### Search among crystals of three elements for a given effective hole mass

Among 14 crystals of three elements, a crystal with an effective hole mass of 0.173 mₑ ± 0.030 mₑ is sought. Candidates are calculated one by one with PBEsol+D3(BJ) in SIESTA 5.4.2. The calculations used structures previously relaxed with PBEsol.

For each candidate, the minimum direct gap from earlier calculations is as follows.

| candidate | structure | minimum direct gap (eV) |
|---|---|---|
| Mg2Zn3O5 | Cm | 1.63 |
| MgZn6O7 | R3m | 0.99 |
| AlBAs2 | P-4m2 | 0.71 |
| Li3Ag2F5 | Immm | 1.15 |
| AlGa5N6 | P3m1 | 2.21 |
| Al5InN6 | Cm | 2.61 |
| Ga2BP3 | Imm2 | 1.07 |
| AlInAs2 | P-4m2 | 0.75 |
| Si2As2O | Cmc2_1 | 1.26 |
| ZnCd3Se4 | Cm | 0.77 |
| NaGaTe2 | I-42d | 1.49 |
| AlGa7P8 | P-4m2 | 1.45 |
| GaB2Sb3 | Cc | 0.93 |
| MgZn5O6 | R3 | 1.23 |

Trend for crystals of three elements from earlier results: larger minimum direct gap, mostly larger effective hole mass. The search follows this trend. Starting with Si2As2O gives 0.623 mₑ. Since the result exceeds the target, the search turns to ZnCd3Se4, whose minimum direct gap is smaller, at 0.77 eV. Its result is 0.199 mₑ. This crystal satisfies the tolerance for the target value 0.173 mₑ, which ends the search after two runs.